The question is at which biaxial strain in the (10-10) plane the volume per atom of TiTaNbC3 (P3m1) reaches 10.775 Å³, within 0.020 Å³. I answer it with LDA calculations in the unnamed code. The available runs cover 0, +0.75, +1.5 and +2.25 %, with nothing in between.

The first run, at 0 %, gives 10.446 Å³.

So far the value comes out too low. I choose +1.5 % next because stretching a crystal usually gives it more volume, and it gives 10.664 Å³.

From the last two runs, a linear estimate gives about +2.26 %. The nearest available setting is +2.25 %, and there I get 10.775 Å³.

This lies within the tolerance, so I stop the search.